At which share of Mg replaced by Zn does the density of MgO (rock salt) come to 6.8 g/cm³, to within 0.2 g/cm³? We answer this question with vdW-DF-cx calculations in SIESTA. Only the settings 0, 25, 50, 75 and 100 % may be used for runs. Intermediate values are not accessible.

A first calculation at 50 % gives a value of 5.2 g/cm³. Because the value is too low and its dependence on the setting is not yet known, a second run follows at 100 %. It gives 6.8 g/cm³. This value is close enough to 6.8 g/cm³, and the search is complete after two runs.